Dependence of the in-plane stress of SrTiO3 (cubic perovskite) on biaxial strain in the (001) plane

For SrTiO3 (cubic perovskite), the biaxial strain in the (001) plane is sought that gives an in-plane stress of −3.73 GPa to within 0.40 GPa. Each setting is evaluated with SevenNet-l3i5+D3(BJ) in SevenNet. Calculations are available only at -1, -0.5, +0.5 and +1 %, so the question can be answered only for these settings.

Starting at −0.5 %, the calculation returns −1.82 GPa. It is known that more stretching needs more tensile stress. With the current value too high, the search therefore continues at −1 %, where the result is −3.72 GPa. This lies within the tolerance, and the search ends.